Aim of this experiment: find, among 10 crystals with the cubic perovskite structure, one with an elastic constant C11 of 61.0 GPa (tolerance 10.0 GPa). Method: SevenNet-l3i5 in SevenNet 0.13.0, one candidate after the other. Previous calculations provide the mean nearest-neighbour distance of all candidates, and we summarise them in the table that follows.

| candidate | mean nearest-neighbour distance (Å) |
|---|---|
| LiPbBr3 | 3.215 |
| LaFeSe3 | 2.597 |
| TiBiO3 | 2.138 |
| SrRuSe3 | 2.728 |
| AlInO3 | 2.012 |
| LaAuO3 | 2.250 |
| RbPbBr3 | 3.240 |
| ScAlO3 | 1.975 |
| SrZrO3 | 2.273 |
| LiMgF3 | 2.116 |

Previous results for crystals with the cubic perovskite structure suggest a rule we can use here: a larger mean nearest-neighbour distance mostly comes with a lower elastic constant C11. We pick candidates accordingly.

We start with LiMgF3 and obtain an elastic constant C11 of 137.9 GPa. The result is above the target. We therefore choose a candidate with a larger mean nearest-neighbour distance, namely SrZrO3 (2.273 Å), and obtain 316.8 GPa. SrZrO3 does not follow the rule of thumb: its result lies further from the target. This shows that the mean nearest-neighbour distance is not all that matters. The search continues. Since we are above the target, we move to a larger mean nearest-neighbour distance. LiPbBr3, at 3.215 Å, gives 43.1 GPa. The value falls short of the target. A candidate with a smaller mean nearest-neighbour distance is SrRuSe3 (2.728 Å), and its result is 63.7 GPa. Hence this crystal is the one we set out to find, and the search ends.